**Setting the mean nearest-neighbour distance of GeSnO4 (I-4m2) by adjusting the strain along [001] under uniaxial stress**

The aim is to find the strain along [001] under uniaxial stress giving GeSnO4 (I-4m2) a mean nearest-neighbour distance of 1.9252 Å, accurate to 0.0007 Å. Each run is an r2SCAN calculation in VASP 6.6.1. Only the settings -1.2, 0, +1.2 and +2.4 % are available for runs.

We start at 0 %, which gives 1.9203 Å. The value so far is too low. Since stretching a crystal usually moves its atoms apart, the next run moves to +1.2 %, which gives 1.9236 Å.

Since the last step fell short of the target while moving the right way, we continue to +2.4 %. The result is 1.9272 Å. None of the available settings is within the tolerance. The target, 1.9252 Å, falls between the results for +1.2 % and +2.4 %, and these two are neighbours. Of the two, +1.2 % is closer, with 1.9236 Å. Drawing a straight line between the two results gives about +1.7 % for the target.

The runs mentioned on this page are tabulated below in the sequence they were done.

\begin{tabular}{lr}
\hline
strain (\%) & mean nearest-neighbour distance (Å) \\
\hline
0 & 1.9203 \\
1.2 & 1.9236 \\
2.4 & 1.9272 \\
\hline
\end{tabular}